Goal: among 10 crystals that contain potassium, one with a band gap of 5.381 eV, within 0.200 eV. I run HSE03 in VASP on the candidates one after the other. The structures are not relaxed at this level. I took them from a PBE relaxation done beforehand. For each candidate I already have the mean atomic mass:

| candidate | mean atomic mass (u) |
|---|---|
| KNaZn2F6 (Fm-3m) | 30.68 |
| K5NaSe3 (P-62m) | 50.60 |
| KGaF4 (I-4m2) | 30.80 |
| KCuWN2 (P-4m2) | 62.90 |
| K5NaTe3 (P-62m) | 66.81 |
| KNbO3 (R3m) | 36.00 |
| KLiTa2O6 (R3) | 50.39 |
| KTlBr2 (P-3m1) | 100.82 |
| K5ICl4 (P4/mmm) | 46.42 |
| KLi2AuO2 (I4mm) | 46.99 |

For crystals that contain potassium, earlier results suggest that when the mean atomic mass is higher, the band gap is mostly smaller. That guides my next pick.

Starting with K5ICl4, I get a band gap of 4.596 eV.

That is too low, so next is a crystal with a lower mean atomic mass: KNbO3, at 36.00 u. It gives 3.520 eV.

The result for KNbO3 moved away from the target, against the rule of thumb, so the mean atomic mass is not all that counts. To bring the value up I chose KNaZn2F6, whose mean atomic mass of 30.68 u is lower. Its result is 5.519 eV.

Good enough: this crystal meets the target, and it took three runs.